At which biaxial strain in the (0001) plane does the maximum atomic spin moment of VSe2 (CdI2 type) reach 0.45 μB, within 0.01 μB? We answer this with calculations using PBE+D3(BJ) in the unnamed plane-wave code. Runs are available at 0, +0.75, +1.5 and +2.25 % and at no other settings.

The first run, at 0 %, gives 0.34 μB. The value from the first run, made at the end of the range, is too low. The remaining settings all lie on one side, so +1.5 % comes next. It yields 0.54 μB. A linear estimate from the last two runs points to about +0.82 %. The nearest setting available is +0.75 %, and there the result is 0.45 μB. This lies within the tolerance, so we are done.